We look for the thickness of a film with (010) faces that brings the surface energy of SiC (Cm) to 1.564 J/m², within 0.010 J/m², using PBE calculations in SIESTA. Only the settings 4.2, 5.6, 7 and 8.4 Å are available for runs.

First run: 8.4 Å, giving 1.319 J/m². Since the first run sat at one end of the range and came out too low, only the settings on the opposite side are left. 7 Å is next and gives 1.431 J/m². The last step went the right way but not far enough. The next run, at 5.6 Å, gives 1.531 J/m². The step helped but did not reach the target. A run further on, at 4.2 Å, yields 1.565 J/m². That is within the tolerance. The search stops here, after four runs.